### Finding the pressure that gives Ti2AlCu (Cmmm) a target lattice parameter c

The question here is at which pressure the lattice parameter c of Ti2AlCu (Cmmm) reaches 2.876 Å, within 0.002 Å. We answer it with r2SCAN calculations in GPAW 26.7.0. Runs can be done at 0, 2, 4 and 6 GPa, but not at any setting in between or beyond.

A first calculation at 4 GPa yields 2.862 Å.
The value we have is too low, and we know that pressure usually shortens the lattice parameters. That points us to 2 GPa. This run gives 2.877 Å.
This result is close enough, so no further runs are needed.
Between the runs, an interpolated estimate for exactly 2.876 Å is about 2.13 GPa.